At which pressure does the Fermi velocity of NbMoN2 (P-3m1) come to 5.978 ×10⁵ m/s, within 0.010 ×10⁵ m/s? I answered this with calculations using LDA in GPAW 26.7.0. All calculations used structures that had previously been relaxed with r2SCAN. Only 0, 5, 10 and 15 GPa can be used as settings.

I started at 15 GPa, which gives 6.231 ×10⁵ m/s.

First run: an extreme setting, and the value is too high. There is nothing further out in that direction, so the search moves the other way. 10 GPa gives 6.153 ×10⁵ m/s.

A straight line through the last two runs reaches the target at about -1.2 GPa. The nearest available setting is 0 GPa, which gives 5.981 ×10⁵ m/s.

The value is within the tolerance, so the search was complete after three runs.